The question is at what biaxial strain in the (0001) plane the band gap of Al2SeS (P-6m2) equals 1.817 eV, give or take 0.010 eV. Each run is an r2SCAN+D3(BJ) calculation in GPAW 26.7.0. All structures had been relaxed with PBE+D3(BJ) before these calculations. The available settings are -3.6, -2.4, -1.2 and 0 %, and no others.

The search begins at 0 %, with a result of 1.603 eV. We started at the end of the range, and the result came out too low. That leaves settings on one side only. Next is −2.4 %, which gives 1.756 eV. Drawing a straight line through the last two results gives roughly −3.4 %. The nearest setting we can use is −3.6 %, and it gives 1.819 eV. Close enough to the target of 1.817 eV. The search ends after three runs.

Here are the runs from this text, listed in order.

```
strain (%)  band gap (eV)
0                   1.603
−2.4                1.756
−3.6                1.819
```